Among 14 crystals of three elements, I searched for one whose minimum direct gap equals 3.70 eV to within 0.10 eV, using r2SCAN+D3(BJ)-ATM calculations in the unnamed code, one candidate at a time.

The table below gives the known mean atomic mass for every candidate.

| candidate | structure | mean atomic mass (u) |
|---|---|---|
| MgTiO3 | P4mm | 24.0 |
| CdGeAs2 | I-42d | 83.7 |
| Zr4GeO10 | Immm | 39.8 |
| Ga2AsP | Pmn2_1 | 61.3 |
| ZrSiO4 | P-42_1m | 30.6 |
| Ge3Sn3N8 | Imm2 | 49.0 |
| MgZn2O3 | P3m1 | 33.8 |
| MgZnS2 | Pmc2_1 | 38.5 |
| ZrTi3O8 | Cmmm | 30.2 |
| LiTaS3 | R3c | 56.8 |
| ZrSn3S8 | R-3m | 58.7 |
| ScSbTe3 | P2/m | 109.9 |
| Al3InN4 | P3m1 | 31.5 |
| Au2IBr | I4_1md | 150.2 |

I picked the next candidate using a trend seen in earlier results for crystals of three elements, where those with a higher mean atomic mass mostly have a smaller minimum direct gap. For the first candidate, Au2IBr, the calculation gives 2.45 eV. The value is below the target. Moving to a lower mean atomic mass, I calculated ScSbTe3, whose mean atomic mass is 109.9 u, and found 0.95 eV. Contrary to expectation, ScSbTe3 ends up further from the target, a reminder that the mean atomic mass is not all that counts. I continued from this point. Since the result falls short of the target, the next candidate has a lower mean atomic mass. I took MgTiO3 (24.0 u) and obtained 3.71 eV. This crystal is therefore the one I was looking for.